The question considered here is which strain along [001] under uniaxial stress brings the density of Bi4TeSeO4 (C2/m) to 9.169 g/cm³, to within 0.010 g/cm³. It is answered by calculations in VASP 6.6.1 with PBE. Runs were possible at -1.5, 0, +1.5 and +3 % only, and the discussion below is confined to these settings.

The first calculation, at 0 %, gives 9.187 g/cm³. At +3 %, the calculation gives 9.087 g/cm³. This setting was selected because the preceding value was too high and because stretching a crystal usually lowers its density. The target therefore lies between the results at 0 % and +3 %, so the next calculation is made at +1.5 %, between these two settings. It gives 9.137 g/cm³. It follows that none of the available settings satisfies the criterion. The target of 9.169 g/cm³ lies between the values obtained at 0 % and +1.5 %, two neighbouring settings, but each deviates by more than the tolerance. The smaller deviation belongs to 0 %, at 9.187 g/cm³. By linear interpolation, the target would be reached at approximately +0.5 %.